**Adjustment of pressure to set the volume per atom of Co8SiGe3 (Imm2)**

The pressure is sought at which Co8SiGe3 (Imm2) has a volume per atom of 10.73 Å³, with a tolerance of 0.03 Å³. Calculations with PBEsol in VASP 6.6.1 decide the question. The set of permitted settings is restricted to 0, 4, 8 and 16 GPa.

Starting at 0 GPa, the result is 10.90 Å³.

The current result is too high, and pressure lowers the volume per atom. The search therefore moves to 4 GPa. Result: 10.72 Å³.

The result lies within the tolerance, so the search ends here.

Exact 10.73 Å³: about 3.78 GPa, by interpolation between runs.